Task: among 11 crystals of three elements, find one with a minimum direct gap of 2.049 eV, within 0.200 eV. I compute one candidate at a time, using PBE0 in VASP 6.6.1. Structural relaxation was done separately, with PBEsol.

The mean atomic mass of each candidate is already known:

| candidate | mean atomic mass (u) |
|---|---|
| ScBiO3 (P6_3/mmc) | 60.4 |
| CaTiO3 (R-3) | 27.2 |
| PbTiO3 (I4/m) | 60.6 |
| Ga4SbAs3 (P3m1) | 78.2 |
| Ga3InN4 (P-4m2) | 47.5 |
| Li4TeO5 (P-1) | 23.5 |
| Tl3Cu5O4 (C2) | 82.9 |
| SrZrO3 (cubic perovskite) | 45.4 |
| ZrHfO4 (I-4m2) | 55.6 |
| ScInO3 (P3m1) | 41.6 |
| ScPtSb (half-Heusler) | 120.6 |

Among crystals of three elements, a higher mean atomic mass has mostly gone with a smaller minimum direct gap in earlier results. This guides my choice. I start with Ga3InN4. Its minimum direct gap comes out at 2.782 eV. The result is above the target, so the next pick has a higher mean atomic mass. That is ScBiO3, with 60.4 u, and it gives 3.567 eV. Against expectation, ScBiO3 ends up further from the target. Other things besides the mean atomic mass matter. I carry on. To bring the value down, we pick Tl3Cu5O4, whose mean atomic mass of 82.9 u is higher. This yields 2.141 eV. That is the crystal sought. I needed three runs to find it.